We look for the shear strain between [11-20] and [1-100] that gives Ge2Sb2Te5 (P-3m1) a mean nearest-neighbour distance of 2.9452 Å, within 0.0010 Å, using rev-vdW-DF2 calculations in VASP. For this exercise, the available settings are limited to 0, +1.5, +3 and +4.5 %.

The first run, at 0 %, gives 2.9545 Å. Since the starting setting was an extreme one and its result came out too high, the search can only move in one direction. Trying +1.5 % gives 2.9454 Å. This result lies within the tolerance, and the search ends here.